# Picking one of the crystals of space group P3m1 by its elastic constant C11

Here the question was which of 13 crystals of space group P3m1 reaches an elastic constant C11 of 151.66 GPa, to within 3.00 GPa. The candidates were done one after another with PET-MAD-S 1.6+D3(BJ) in UPET 0.3.1. From earlier calculations, the volume per atom of each candidate is already known:

| candidate | volume per atom (Å³) |
|---|---|
| AlInAsP | 23.9 |
| GaInAsN | 18.7 |
| Sn4SeS7 | 23.3 |
| ZrHfSe2S2 | 23.8 |
| GaAlP2 | 20.1 |
| Cd2TeSe | 31.4 |
| GaAlN2 | 10.8 |
| Al6As5P | 22.2 |
| Zn2Cd4TeS5 | 24.4 |
| Ga2In2TeSe3 | 28.4 |
| GaAlAs2 | 22.5 |
| Mo4Te3Se5 | 22.4 |
| Sb2Te2S | 29.6 |

A helpful pattern from earlier work on crystals of space group P3m1 is that those with a larger volume per atom mostly have a lower elastic constant C11. We can use that to decide which candidate to try.

The search begins with AlInAsP. Its elastic constant C11 is 114.61 GPa. Too low, so the next choice is a crystal whose volume per atom is smaller. That is Al6As5P, at 22.2 Å³, and it comes out at 134.85 GPa. A straight line through the last two results puts the target at a volume per atom of about 20.8 Å³. Of the crystals left, GaAlP2 comes nearest (20.1 Å³), and it gives 154.49 GPa. This crystal is the answer, since its result is within the tolerance of the target.